The question here is at which share of N replaced by C the density of TiNbN2 (P4/mmm) reaches 6.468 g/cm³, within 0.020 g/cm³. We answer it with MACE-MPA-0 calculations in MACE. Only the settings 0, 25, 50, 75 and 100 % were available for the runs.

At 0 %, the starting point, the result is 6.815 g/cm³. Since the value from the first run is too high and that run already used the end of the range, every remaining candidate lies on one side. The next candidate, 25 %, gives 6.777 g/cm³.

The change was in the right direction but too small, so we go on to 50 % and obtain 6.638 g/cm³. Based on a linear estimate through the last two runs, the target should lie at about 81 %. At 75 %, the nearest available setting, the result is 6.467 g/cm³. This is within the tolerance, and the search ends with four runs in total.